Among 11 crystals that contain hafnium, we want the one that reaches a transverse speed of sound of 2.20 km/s, within 0.09 km/s. We compute the transverse speed of sound with MACE-MPA-0 in MACE 0.3.16, one crystal after another. The table below collects the volume per atom of each candidate, as earlier calculations give it.

```
candidate             volume per atom (Å³)
HfTaNb2C4 (Cmmm)                      11.6
HfTaC2 (P4/mmm)                       11.8
Hf4Ti2SiGeO16 (Pmmm)                  11.2
ScHf2Nb (Pmm2)                        21.4
Hf2SiGeO8 (Pm)                        10.7
HfGe2SnO8 (Cm)                        12.5
HfSnO4 (Cmmm)                         12.7
HfTi3Se8 (C2/m)                       22.9
HfTi2Pb3O9 (Pmm2)                     13.9
HfMoC (P3m1)                          13.7
Hf3Nb2MoN6 (P-3m1)                    11.3
```

Here the volume per atom helps us. For crystals that contain hafnium, earlier results show that a larger volume per atom mostly means a lower transverse speed of sound, so we pick candidates accordingly.

The first candidate is HfTaC2, which gives 4.13 km/s. That is too high, so we pick a crystal with a larger volume per atom: ScHf2Nb, at 21.4 Å³, which gives 1.95 km/s. That lands too low. We choose HfTi2Pb3O9, which has a smaller volume per atom of 13.9 Å³, and get 1.61 km/s. The result for HfTi2Pb3O9 moves away from the target, against the rule of thumb, so volume per atom is not all that matters. We keep searching. Since we're below the target, we try HfGe2SnO8, with its smaller volume per atom of 12.5 Å³. It gives 3.08 km/s. A straight line through the last two results puts the target at a volume per atom of about 13.3 Å³. Of the crystals left, HfMoC comes nearest, at 13.7 Å³, and gives 2.17 km/s. This crystal fits 2.20 km/s, and the search ends here after five runs.